## What pressure gives YGe2SbTe5 (P3m1) the wanted minimum direct gap

Aim of these runs: find the pressure at which the minimum direct gap of YGe2SbTe5 (P3m1) comes to 0.517 eV within 0.010 eV. Method: PBE, program: GPAW. Structure relaxation was done earlier, with rev-vdW-DF2. The settings available to me are 0, 1, 2 and 4 GPa, and no others.

Run 1, at 4 GPa, gives 0.318 eV. With the first run at an end of the range and its value too low, only settings on one side remain. I tried 1 GPa and got 0.483 eV. The linear estimate from the last two runs is about 0.4 GPa. Nearest setting available: 0 GPa. Result: 0.547 eV. No setting reaches 0.517 eV within the tolerance. The neighbouring settings 0 GPa and 1 GPa give results on either side of it, but neither is close enough. The closest is 0 GPa, at 0.547 eV. A straight line between the two results reaches 0.517 eV at about 0.5 GPa.